## Selecting the pressure for a given longitudinal speed of sound in Al (fcc)

At which pressure does the longitudinal speed of sound of Al (fcc) come to 8.0 km/s, within a tolerance of 0.1 km/s? Calculations with PBE, carried out in VASP, are used to answer this. Runs were possible at 0, 2.5, 5 and 10 GPa only, and the discussion below is confined to these settings.

As a starting point, the calculation at 0 GPa gives 6.7 km/s. The value obtained at the extreme setting used first is too low. This leaves only the settings on one side to be examined, beginning with 5 GPa, for which the calculation gives 7.4 km/s. Linear estimation from the two latest runs suggests a setting of about 9.3 GPa. The nearest available choice, 10 GPa, is calculated next and yields 8.0 km/s. As this value is within the tolerance of the target, the search is concluded, having required three runs in total.

The runs described above are collected in the table below, in the order in which they were carried out.

| pressure (GPa) | longitudinal speed of sound (km/s) |
|---|---|
| 0 | 6.7 |
| 5 | 7.4 |
| 10 | 8.0 |